Finding a crystal with a wanted bulk modulus among crystals of space group Cm

Which of 8 crystals of space group Cm has a bulk modulus of 46 GPa, within 5 GPa? We compute the bulk modulus one candidate at a time with PET-OMat-S in UPET.

The table lists the volume per atom of each candidate, taken from earlier calculations.

```
candidate    volume per atom (Å³)
Ti3W3C5                    11.139
In4AsP3                    27.222
ZnCd9Hg2S12                25.752
Si7Ge2SnC2                 17.983
Al5AsP3N                   18.785
GaSb2AsP2                  29.154
Al3Cu3Ru4                  13.293
Ga5Sb4As                   28.693
```

Following earlier results for crystals of space group Cm, in which a larger volume per atom mostly came with a lower bulk modulus, the choice is made accordingly.

First up is Si7Ge2SnC2: 90 GPa. Above the target, hence ZnCd9Hg2S12 next, whose volume per atom of 25.752 Å³ is larger. Result: 53 GPa. The last two results, joined by a straight line, suggest a volume per atom of roughly 27.222 Å³. The remaining candidate nearest to it, In4AsP3 at 27.222 Å³, yields 55 GPa. Contrary to the rule of thumb, In4AsP3 moved the result away from the target. The volume per atom alone does not decide, and the search continues. Since the value is too high, we pick Ga5Sb4As with its larger volume per atom (28.693 Å³) and obtain 46 GPa. The result is within tolerance, so this is the crystal sought, and the search ends after four runs.